Which of the 10 crystals of space group R32 has a density of 7.1 g/cm³, to within 0.1 g/cm³? Calculations with SevenNet-0+D3(BJ) in SevenNet 0.13.0 answer this, taking one candidate at a time. The following table gives the known mean atomic mass of all candidates.

<table>
<tr><th>candidate</th><th>mean atomic mass (u)</th></tr>
<tr><td>LiTa2CuO6</td><td>52.84</td></tr>
<tr><td>Al3GaO6</td><td>24.67</td></tr>
<tr><td>SnO2</td><td>50.24</td></tr>
<tr><td>BaZrAl2O6</td><td>37.85</td></tr>
<tr><td>LaAl2BiO6</td><td>49.78</td></tr>
<tr><td>LaAl2SbO6</td><td>41.06</td></tr>
<tr><td>GaIn3O6</td><td>51.02</td></tr>
<tr><td>BaHfAl2O6</td><td>46.58</td></tr>
<tr><td>BaTiAl2O6</td><td>33.52</td></tr>
<tr><td>AlInO3</td><td>37.96</td></tr>
</table>

For crystals of space group R32, earlier results indicate that the density is mostly higher where the mean atomic mass is higher. The search uses this as a guide. Run 1: AlInO3, 5.9 g/cm³. Since the value lies below the target, BaHfAl2O6 is chosen for its higher mean atomic mass of 46.58 u. It yields 7.1 g/cm³. This is the crystal sought. The search is complete after two runs.